Among 11 crystals that contain strontium, one with a maximum zone-centre phonon frequency without LO shift of 468.4 cm⁻¹ to within 20.0 cm⁻¹ is sought. Each candidate in turn is calculated with SevenNet-0 in SevenNet 0.13.0.

From earlier calculations, the bulk moduli of the candidates are as follows.

```
candidate          structure  bulk modulus (GPa)
SrCaCo8Sn4              I422               81.57
Sr3TiRu2O9              Cmmm              158.79
SrHfO3      cubic perovskite              167.81
SrPbO3                  Imma              101.84
Sr2TiNbO6             P4/mmm              165.06
SrCa6Pb               P4/mmm               17.69
Sr2InPO6               Fm-3m              155.94
BaSrZrNbO6              Pmmm              152.80
Sr2TaFeO6             P4/mmm              147.27
SrGdCu10              P6/mmm               96.43
SrCaCr2O4             I4/mmm               92.00
```

Since earlier results for crystals that contain strontium mostly pair a higher bulk modulus with a higher maximum zone-centre phonon frequency without LO shift, the candidates are chosen accordingly.

The calculation for the first candidate, SrCa6Pb, yields 154.8 cm⁻¹. The value falls short of the target, so the search moves to a higher bulk modulus, taking SrCaCo8Sn4 (81.57 GPa). Its result is 225.9 cm⁻¹. Too low a result calls for a higher bulk modulus. The choice falls on Sr2TaFeO6, whose bulk modulus is 147.27 GPa, and it gives 712.2 cm⁻¹. By a linear estimate, a bulk modulus of about 114.33 GPa should meet the target. Among the remaining crystals, SrPbO3 lies nearest with 101.84 GPa. Its result is 567.0 cm⁻¹. This is too high, so a crystal with a lower bulk modulus comes next: SrCaCr2O4, with a bulk modulus of 92.00 GPa. It gives 524.4 cm⁻¹. Across five runs, the search narrowed the bulk modulus of the wanted crystal to the interval from 81.57 GPa to 92.00 GPa, as the results and the guiding rule require. The candidate list holds no untried crystal in that interval, and the search ends without a result. The closest value obtained was that of SrCaCr2O4, 524.4 cm⁻¹.